The question here is at which share of Se replaced by Te the Debye temperature of CdSe (wurtzite) comes to 154 K, to within 1 K. Calculations with PET-OMAD-S in UPET are used to find it. The settings open to us are limited to 0, 25, 50, 75 and 100 %, so only these can be considered.

The first run, at 75 %, gives 158 K. That lies above the target. To see which direction helps, we add a run at 25 %, and obtain 171 K.

If we draw a straight line through the last two results, it meets the target near 90 %. We therefore run at 100 %, the closest available setting, and obtain 154 K. The result is within the tolerance of the target value, so no further runs are needed. In total the search took three runs.